# Finding a suitable formation energy among crystals of three elements

The question addressed here is which of 11 crystals of three elements reaches a formation energy of -0.971 eV/atom, allowing a deviation of 0.090 eV/atom. Candidates were calculated singly with SevenNet-l3i5+D3(BJ) in SevenNet 0.13.0. The table below gives, for each candidate, the mean nearest-neighbour distance obtained in earlier calculations.

```json
[
  {"candidate": "MgHgSe2 (P6_3mc)", "mean nearest-neighbour distance (Å)": 2.61},
  {"candidate": "NbAlO4 (P-4m2)", "mean nearest-neighbour distance (Å)": 1.91},
  {"candidate": "GaInSe2 (R3m)", "mean nearest-neighbour distance (Å)": 2.56},
  {"candidate": "Sc3InO6 (R3)", "mean nearest-neighbour distance (Å)": 2.07},
  {"candidate": "MgHg4O5 (R3m)", "mean nearest-neighbour distance (Å)": 2.14},
  {"candidate": "AlNO4 (I-4)", "mean nearest-neighbour distance (Å)": 1.45},
  {"candidate": "MgSiO3 (R-3)", "mean nearest-neighbour distance (Å)": 1.82},
  {"candidate": "ZrGe3O8 (C222)", "mean nearest-neighbour distance (Å)": 1.92},
  {"candidate": "YGaN2 (C2/m)", "mean nearest-neighbour distance (Å)": 2.08},
  {"candidate": "ScPdAs (half-Heusler)", "mean nearest-neighbour distance (Å)": 2.65},
  {"candidate": "BiSb3Se6 (R3m)", "mean nearest-neighbour distance (Å)": 2.85}
]
```

Among crystals of three elements, a larger mean nearest-neighbour distance has in earlier results mostly gone together with a higher formation energy, and the search makes use of this. Starting with BiSb3Se6, the result is -0.313 eV/atom. As the result exceeds the target, the search moves to a smaller mean nearest-neighbour distance. The next candidate, GaInSe2 (2.56 Å), yields -0.495 eV/atom. Linear estimate from the last two points: target at a mean nearest-neighbour distance of about 1.80 Å. Closest remaining candidate: MgSiO3, at 1.82 Å. Result: -2.812 eV/atom. As the result falls short of the target, the search moves to a larger mean nearest-neighbour distance. The next candidate, MgHg4O5 (2.14 Å), yields -0.650 eV/atom. The last two results define a straight line. It reaches the target at a mean nearest-neighbour distance of about 2.09 Å. Among those left, YGaN2 is closest, at 2.08 Å, and gives -0.969 eV/atom. This crystal meets the target within the tolerance and is the one sought.